To find the biaxial strain in the (001) plane at which the mean nearest-neighbour distance of Si3Ge4C (Cm) is 2.1724 Å, within 0.0020 Å, I ran a series of calculations with PET-MAD-S 1.6 in UPET. Runs are possible only at -3.6, -2.4, -1.2 and 0 %, so that is the set of settings to choose from.

At -1.2 %, the first calculation came out at 2.1683 Å.

The value so far was too low, and since stretching a crystal usually moves its atoms apart, the next setting had to lie on the side that corrects this. I chose 0 %, which gave 2.1786 Å. The search ended without a match. The target of 2.1724 Å lies between the results for the neighbouring settings -1.2 % and 0 %, but neither comes within the tolerance. -1.2 % is the closer one, giving 2.1683 Å. Interpolating linearly between the two, the target would be reached at about -0.7 %.